The aim here is to find the biaxial strain in the (0001) plane at which CoAuSn2 (P3m1) attains a density of 10.576 g/cm³, to within 0.008 g/cm³. The answer comes from calculations with PBEsol, run in VASP 6.6.1. Calculations are available only at the following settings: 0, +0.5, +1 and +1.5 %.

The search begins at 0 %, where the result is 10.736 g/cm³. It is well established that stretching a crystal usually lowers its density. As the current result was too high, the setting +1 % was the sensible next choice, and it returned 10.643 g/cm³.

A straight line through the previous two results meets the target at approximately +1.72 %. Running at the nearest available setting, +1.5 %, gives 10.580 g/cm³. The result falls within the tolerance, which concludes the search.